At which biaxial strain in the (11-20) plane does GaInAs2 (P3m1) have a minimum direct gap of 0.390 eV, within 0.010 eV? We answer this question with mBJ calculations in VASP. The crystal structures come from an earlier relaxation with PBEsol. Our runs are limited to the settings -0.75, 0, +0.75 and +1.5 %.

We begin with a run at 0 %, which gives 0.590 eV.

This is too high, and one run does not show which way to move, so we make a second run at +1.5 %. It gives 0.388 eV.

Since the value is within the tolerance, the search ends.